## Finding a crystal of the right minimum direct gap among crystals that contain fluorine

We search 10 crystals that contain fluorine for a minimum direct gap of 4.61 eV, within 0.10 eV, calculating one candidate at a time with RPBE in GPAW. The crystal structures had been relaxed beforehand with a different method, PBE. The table below gives the mean atomic mass of each candidate, which is already known.

| candidate | structure | mean atomic mass (u) |
|---|---|---|
| CuPbOF | P4/nmm | 76 |
| CsRbCd2F6 | Fm-3m | 56 |
| Cs2RbYF6 | Fm-3m | 55 |
| CaHgI2F2 | R-3m | 89 |
| RbAsF6 | R-3 | 34 |
| CaZnI2F2 | R-3m | 66 |
| Li2ClF | P3m1 | 17 |
| Cs2RbBiF6 | Fm-3m | 67 |
| TlAsF6 | R-3 | 49 |
| Cs2RbInF6 | Fm-3m | 58 |

For crystals that contain fluorine, earlier results indicate that the mean atomic mass and the minimum direct gap mostly move in opposite directions, with a higher mean atomic mass going with a smaller minimum direct gap. We let this guide the search.

For the first candidate, CuPbOF, the calculation gives 0.59 eV. As this falls short, the next choice is RbAsF6, whose mean atomic mass of 34 u is lower, and its result is 5.19 eV. The result is too high, so we pick TlAsF6, which has a higher mean atomic mass of 49 u. Its calculation gives 4.61 eV. This crystal satisfies the target of 4.61 eV, which ends the search.